Screening of crystals of space group P4/mmm that contain samarium for a target maximum atomic spin moment

The task was to find which of 8 crystals of space group P4/mmm that contain samarium has a maximum atomic spin moment of 5.499 μB, within 0.020 μB. The maximum atomic spin moment was calculated for one candidate at a time with PBEsol in VASP. The table below records the mean nearest-neighbour distance of each candidate, as obtained in earlier calculations.

\begin{tabular}{lr}
\hline
candidate & mean nearest-neighbour distance (Å) \\
\hline
SmTi2AlN & 2.3145 \\
CeSm & 3.3305 \\
SmY & 3.5226 \\
LaSm & 3.6002 \\
SmGd2AlN & 2.6017 \\
Sm2VZnO6 & 2.0203 \\
SmIn5Rh & 2.8803 \\
CaSm & 3.6475 \\
\hline
\end{tabular}

Earlier results for crystals of space group P4/mmm that contain samarium showed that those with a larger mean nearest-neighbour distance mostly had a larger maximum atomic spin moment. This trend was used to choose the next candidate.

The initial candidate, SmY, yielded a maximum atomic spin moment of 5.597 μB. To bring the value down, a smaller mean nearest-neighbour distance was needed. CeSm, at 3.3305 Å, was calculated and returned 5.489 μB. The requirement was met, and no further crystals were examined.